Using FLEUR with PBEsol, several runs were made to find the pressure at which Pd (fcc) has a Drude plasma energy of 7.36 eV, allowing a difference of 0.04 eV. For the relaxation of the crystal structures, PBE was used, a different method from the one behind these values. Only a fixed set of settings is available for the runs, namely 0, 5, 10 and 20 GPa.

A first run is made at 10 GPa, and it gives 7.48 eV. So far the value is too high, and one run cannot tell which way to go. The second run, at 20 GPa, gives 7.81 eV. The last two results suggest, using a straight line, that the target lies at about 6.4 GPa. The run at 5 GPa, the nearest available setting, gives 7.29 eV. Between 5 GPa and 10 GPa there are no further settings to try, and the target of 7.36 eV lies between their results without either being within the tolerance. The closest result is 7.29 eV, obtained with 5 GPa. A straight line between the two points crosses the target at about 6.8 GPa.